The question is at which biaxial strain in the (0001) plane the density of states near the Fermi level of AlInSbP (R3m) comes to 0.064 states/eV per atom to within 0.002 states/eV per atom. It is answered by calculations with PBEsol in VASP. Calculations can be carried out at the following settings only: -2.4, -1.2, 0, +1.2 and +2.4 %.

Starting at 0 %, the calculation yields 0.079 states/eV per atom. Too high. To learn which direction lowers it, the next run is at +2.4 %, which gives 0.057 states/eV per atom. The last two runs, joined by a straight line, place the target at about +1.6 %. At +1.2 %, the nearest setting available, the result is 0.063 states/eV per atom. That lies within the tolerance, and no further runs are needed.